### Which of the films with (11-20) faces that contain phosphorus has the wanted electron affinity?

Which crystal has an electron affinity of 3.63 eV, within 0.03 eV? There are 8 films with (11-20) faces that contain phosphorus to choose from. We calculate the electron affinity for one at a time, with HSE06+D3(BJ) in VASP 6.6.1. Before these calculations, the structures had been relaxed with PBEsol. We already know the band gap of every candidate from earlier calculations. The values are as follows.

```
candidate            crystal structure                    film  band gap (eV)
Al2PN(11-20)                       R3m                   8.6 Å          1.429
GaInAsP(11-20)                    P3m1                   8.1 Å          2.115
GaInSbP(11-20)                     R3m                   4.2 Å          2.107
AlTlAsP(11-20)                    P3m1                   8.2 Å          1.547
AlGa3As2P2(11-20)                  R3m                   9.8 Å          1.470
Zn2Si2Sb2AsP(11-20)                  –   8 Å, P at the surface          0.934
AlGaPN(11-20)                     P3m1                   5.2 Å          1.974
In2B2SbP3(11-20)                     –  7 Å, Sb at the surface          0.986
```

Earlier results for films with (11-20) faces that contain phosphorus show that those with a larger band gap mostly have a smaller electron affinity. We use this to choose the next candidate.

Start with Zn2Si2Sb2AsP(11-20). Its electron affinity is 4.43 eV.

We are too high. A crystal with a larger band gap should help. GaInSbP(11-20) has 2.107 eV and gives 3.39 eV.

The last two results define a straight line. On it, the target falls at a band gap of about 1.836 eV. AlGaPN(11-20) comes closest, with 1.974 eV, and gives 3.96 eV.

After three runs, the search ends without a match for 3.63 eV. The band gap we need lies between 1.974 eV and 2.107 eV. This follows from the results and the rule that guided the search. No untried candidate lies in that window. The closest value we found was 3.39 eV, for GaInSbP(11-20).